For CoNiSiGe (Pmm2), the mean nearest-neighbour distance depends on biaxial strain in the (100) plane. Which value gives 2.285 Å, within 0.003 Å? r2SCAN calculations in VASP 6.6.1 decide. Each run must use one of the listed settings. These are -3, -2, -1 and 0 %.

At −2 %, the first run gives 2.306 Å.

Here the result is too high. It is known that stretching a crystal usually moves its atoms apart. Following this, we try −3 %. It yields 2.285 Å. Close enough. The target of 2.285 Å is reached, and the search ends after two runs.